The task is to find the share of In replaced by Ga at which In2AsP (Cm) has a lattice parameter a of 15.517 Å, within 0.060 Å. The calculations use PBEsol in VASP 6.6.1. The available settings are limited to 0, 16.7, 66.7, 83.3 and 100 %.

The search begins at 100 %, which gives 14.552 Å. The first run used an end setting. Its result is too low. So the remaining candidates all lie on one side. The run at 66.7 % comes next. It yields 14.968 Å. A straight line through the last two runs reaches the target near 23 %. The nearest available setting is 16.7 %, which gives 15.520 Å. The result is close enough to the target. No further runs are needed.